The question here is which of the 11 films with (100) faces comes to an ionisation energy of 5.57 eV, to within 0.08 eV. Calculations are done one candidate at a time, with MS2 in VASP. Before these calculations, all geometries had been optimised using PBEsol. Earlier calculations give the following values of band gap for the candidates:

| candidate | crystal structure | film | band gap (eV) |
|---|---|---|---|
| Al3In2As5(100) | Imm2 | 8.3 Å | 1.367 |
| Sr2Ca2SiGe(100) | Pmn2_1 | 9.8 Å | 0.368 |
| Si2Ge(100) | C2/m | 17.5 Å, H-capped | 1.182 |
| Zr3S2O4(100) | – | 8 Å, S at the surface | 1.704 |
| Al5As4P(100) | I-4m2 | 8.0 Å | 1.442 |
| ZrO2(100) | – | 8 Å, O at the surface | 3.914 |
| Bi2Se3(100) | Pnma | 11.7 Å | 1.135 |
| GePbSeS(100) | Pmn2_1 | 8.0 Å | 1.071 |
| TeSe(100) | C2 | 16.7 Å | 0.277 |
| Zr3Se2O4(100) | – | 8 Å, Se at the surface | 2.117 |
| HfO2(100) | P4_2/nmc | 5.3 Å | 2.787 |

Earlier results for films with (100) faces show that those with a larger band gap mostly have a higher ionisation energy, and this guided the choice of candidates.

1. Starting with Al5As4P(100), the calculated ionisation energy is 5.72 eV.
2. As the result exceeds the target, the next candidate has a smaller band gap. Si2Ge(100) (1.182 eV) yields 4.87 eV.
3. Draw a straight line through the last two results. It reaches the target near a band gap of 1.396 eV. The closest remaining candidate is Al3In2As5(100) (1.367 eV), and it gives 5.46 eV.

The search was closed at this point. Its rule, together with the values found so far, narrows the band gap of the crystal sought to between 1.367 eV and 1.442 eV. None of the candidates still untried lies within that range, and the closest result remains Al3In2As5(100)'s, at 5.46 eV.